In this protocol the band gap of 17 crystals of space group P2_1/c is calculated one crystal after the other with r2SCAN in VASP until one of them reaches 4.758 eV within 0.200 eV.

The following table lists the mean atomic mass of each candidate, which is already known.

| candidate | mean atomic mass (u) |
|---|---|
| IrAs2 | 114 |
| Sr2TaInO6 | 57 |
| V2O5 | 26 |
| TiO2 | 27 |
| NaBO2 | 16 |
| K2TeCl6 | 46 |
| TaPO | 76 |
| Na2Zn2O3 | 32 |
| BiSbO4 | 66 |
| RhBi2 | 174 |
| TlBS3 | 62 |
| Na3ScF6 | 23 |
| K2CuF4 | 31 |
| Pd2SiGe | 78 |
| I2O5 | 48 |
| HfGeO4 | 53 |
| K2SnCl6 | 46 |

In earlier results for crystals of space group P2_1/c, those with a higher mean atomic mass have mostly shown a smaller band gap, and the selection of candidates relies on this.

For K2TeCl6, with which the search opens, the result is 3.029 eV.

Since the result lies below the target, we turn to a crystal with a lower mean atomic mass, namely NaBO2 at 16 u. It gives 4.861 eV.

Since the value falls inside the tolerance, the search ends here with this crystal as the one sought.